# The search for a given band gap among crystals of space group I4/mcm

This section searches 14 crystals of space group I4/mcm for one whose band gap equals 5.099 eV, allowing a deviation of 0.200 eV. Each candidate is calculated separately in GPAW 26.7.0 with HSE06@PBE. Structural relaxation had been carried out beforehand with PBEsol, and the resulting structures were used without further change.

The mean atomic mass of each candidate is already known and is listed in the following table.

\begin{tabular}{lr}
\hline
candidate & mean atomic mass (u) \\
\hline
KBrF4 & 32 \\
Rb3ZnCl5 & 55 \\
CsHF2 & 43 \\
LuTlTe2 & 159 \\
KInTe2 & 102 \\
LuAlO3 & 50 \\
YGaO3 & 41 \\
Ba3SiO5 & 58 \\
MgHfO3 & 50 \\
NaGaTe2 & 87 \\
KAuF4 & 52 \\
YAlO3 & 33 \\
TlAgI2 & 142 \\
GaInO3 & 47 \\
\hline
\end{tabular}

Among crystals of space group I4/mcm, a higher mean atomic mass has generally been found to accompany a smaller band gap in earlier results. The selection of candidates is guided accordingly.

For NaGaTe2, the first crystal considered, the band gap comes out as 0.660 eV.

To raise the result, a candidate with a lower mean atomic mass is selected, namely KBrF4 (32 u). It yields 5.011 eV.

With this result, the crystal sought has been found, the target of 5.099 eV having been met after two runs.